For GaAlP2 (R3m), we are looking for the biaxial strain in the (0001) plane that gives a minimum direct gap of 1.750 eV within 0.040 eV. Each run is an r2SCAN+D4 calculation in the unnamed plane-wave code. We can carry out the calculations at 0, +1.2, +2.4 and +3.6 %, and at no other settings.

First up is the run at 0 %, which gives 2.345 eV. A value that is too high from the very end of the range narrows things down to one side. Our next run therefore used +2.4 %, and it returned 1.750 eV. This is close enough to the target of 1.750 eV, and we stop after two runs.